Finding the biaxial strain in the (10-10) plane at which the maximum zone-centre phonon frequency without LO shift of Si (P6_3/mmc) is 500.5 cm⁻¹, within 0.6 cm⁻¹, took several PET-OMAD-S calculations in UPET 0.3.1, which I describe below. I should add that I can only run the calculations at -1, -0.5, 0, +0.5 and +1 % and at nothing in between.

To begin with I tried +1 %, which gave 493.4 cm⁻¹.

With the first run at the very end of the range and its value too low, there was just one direction left to go. +0.5 % came next and gave 496.6 cm⁻¹.

The last two runs, joined by a straight line, point to about -0.11 %. I ran the nearest setting available, 0 %, which came out at 500.2 cm⁻¹.

Since this lies within the tolerance, the search was complete after three runs.